Among 10 crystals that contain aluminium, I searched for one with an elastic constant C33 of 79.1 GPa, within 4.0 GPa. The calculations used EAM in LAMMPS 22 Jul 2025, one candidate per run.

Each candidate's mean nearest-neighbour distance is known from earlier calculations, as follows:

| candidate | structure | mean nearest-neighbour distance (Å) |
|---|---|---|
| Al2Cu4Pt | R3m | 2.60 |
| AlCoAg | P3m1 | 2.68 |
| MgAlAu2 | P6_3/mmc | 2.78 |
| AlAg8 | I4/mmm | 2.88 |
| Al2Pb | CdI2 type | 2.92 |
| AlPd7 | I4/mmm | 2.75 |
| Al2Cu3Ag3 | R-3m | 2.59 |
| Al7Ag | P-6m2 | 2.83 |
| TaAl10W | P312 | 2.85 |
| Ti7Al4Cu3 | P4mm | 2.78 |

For crystals that contain aluminium, earlier results link the two properties in opposite directions. Those with a larger mean nearest-neighbour distance mostly have a lower elastic constant C33. I picked candidates on that basis.

I started with Al7Ag, which gives 134.3 GPa. That is too high. So the next candidate has a larger mean nearest-neighbour distance: Al2Pb, at 2.92 Å. It gives 76.8 GPa. This is the one. The search among the crystals stops here.